Here the question is which of 9 crystals that contain copper gives a basal-plane phonon-limited resistivity at 300 K of 34.5 μΩ cm. A deviation of 0.5 μΩ cm is allowed. The basal-plane phonon-limited resistivity at 300 K is calculated candidate by candidate, using PBEsol in the unnamed plane-wave code. Each candidate's Fermi velocity comes from an earlier calculation. The table gathers these values.

```
candidate	structure	mean Fermi velocity (×10⁵ m/s)
Cu2W	P6/mmm	2.727
ZrCu	P4/nmm	4.965
Cu2RuMo	P4/mmm	3.550
AlCuAg2	P3m1	8.578
Cu3Ag	I4/mmm	10.934
AlCu2Pt	I-4m2	7.886
NiCu3	I4/mmm	5.409
TaAl2Cu	P4/mmm	6.501
AlCu3	I4/mmm	9.495
```

The choice is guided by earlier results. In crystals that contain copper, the Fermi velocity and the basal-plane phonon-limited resistivity at 300 K mostly move in opposite directions. A higher Fermi velocity points to a lower basal-plane phonon-limited resistivity at 300 K.

The search begins with Cu3Ag. The basal-plane phonon-limited resistivity at 300 K is 2.1 μΩ cm. The value falls short. So the search moves to a lower Fermi velocity. Next is Cu2W, with 2.727 ×10⁵ m/s. It yields 34.7 μΩ cm. That is close enough to 34.5 μΩ cm. So this crystal is the answer. It took two runs.